Screening crystals of space group Pm by volume per atom

Target: a volume per atom of 11.2 Å³, within 0.6 Å³. Candidates: 13 crystals of space group Pm. Each is calculated in turn with PET-OMAD-S, using UPET. The mean atomic mass of each candidate is already known:

| candidate | mean atomic mass (u) |
|---|---|
| GaIn3SbP3 | 78.6 |
| Ga3InSbAs2P | 78.3 |
| NiCu8Ag6Pt | 88.1 |
| Al6GaSbN8 | 29.1 |
| Al3GaSb3P | 68.4 |
| ZrHf3Ti2N6 | 67.2 |
| Hg2Pb6Se5S3 | 133.5 |
| TaNbS5 | 62.0 |
| TaSbO5 | 54.7 |
| Cd8TeSe3S4 | 87.0 |
| Cd3HgTe3S | 119.1 |
| In4AsP3 | 78.4 |
| Cd6Sn2TeSe7 | 99.5 |

Since earlier results for crystals of space group Pm mostly pair a higher mean atomic mass with a larger volume per atom, the search is guided by the mean atomic mass. Starting with In4AsP3, the calculation gives 26.1 Å³. Since the value is too high, the next candidate has a lower mean atomic mass: Al6GaSbN8, with 29.1 u. Result: 11.4 Å³. This matches the target of 11.2 Å³, so this crystal is the one sought. The search ends after two runs.